The electronic permittivity of GeC (wurtzite) is to be brought to 7.88, within 0.01, by choosing the biaxial strain in the (0001) plane. The calculations use VASP with PBEsol. Calculations can be done at -2.25, -1.5, -0.75 and 0 % and at no other setting.

The first run, at -2.25 %, gives 7.77. A value that is too low at the outermost setting leaves a single direction open. The search therefore continues with -1.5 % and obtains 7.82. A straight line through the last two runs reaches the target at about -0.60 %. The nearest setting available is -0.75 %, which gives 7.88. The result lies close enough to 7.88, so the search stops after three runs.